Among 15 single layers that contain chlorine, we want one whose electron affinity is 5.710 eV, within 0.100 eV. The electron affinity is calculated for each candidate in turn, with r2SCAN in GPAW 26.7.0. We did not relax the structures in this step. That had already been done with PBEsol.

The band gap for each candidate is already known from earlier calculations:

```
candidate	band gap (eV)
TiCdCl6	2.402
MgCdCl4	5.011
ZnPbCl6	2.139
CrCl3	2.643
InClO	3.358
TiCl3	0.339
ZrHfP2ICl	1.361
ZrHfP2Cl2	1.449
GaClO	1.750
MnPbI2Cl2	2.945
CaCdCl4	4.883
ZnGeCl6	3.059
IrRuCl6	0.453
CrBr2Cl	2.291
LuCl3	5.869
```

Among single layers that contain chlorine, those with a larger band gap mostly have a smaller electron affinity, judging by earlier results. That shapes which candidate we try.

1. We start with CrBr2Cl. Its electron affinity is 4.618 eV.
2. That is too low, so we move to a crystal with a smaller band gap: IrRuCl6, at 0.453 eV. It gives 5.780 eV.

The search is done, since this crystal is the match. Total: two runs.